We want to find the biaxial strain in the (010) plane at which Si2GeSn3N8 (Pm) has a band gap of 1.32 eV, within 0.02 eV. To find it, we use calculations with PBE, carried out in VASP. Calculations are available only at the following settings: -1.6, -0.8, 0, +0.8 and +1.6 %.

The search begins at 0 %, where the result is 1.15 eV.

The value is too low. Since one run cannot tell us in which direction to move, we try a second setting, +1.6 %, and obtain 0.88 eV.

A linear estimate from the last two runs puts the target at about −1.01 %. The nearest setting we can use is −0.8 %, and it gives 1.25 eV.

If we draw a straight line through the last two results, it meets the target near −1.25 %. We run at −1.6 %, the closest setting available, and obtain 1.33 eV.

This lies close enough to the target, and we stop here.

The table below lists all of these runs in the order in which they were made.

```
strain (%),band gap (eV)
0,1.15
1.6,0.88
-0.8,1.25
-1.6,1.33
```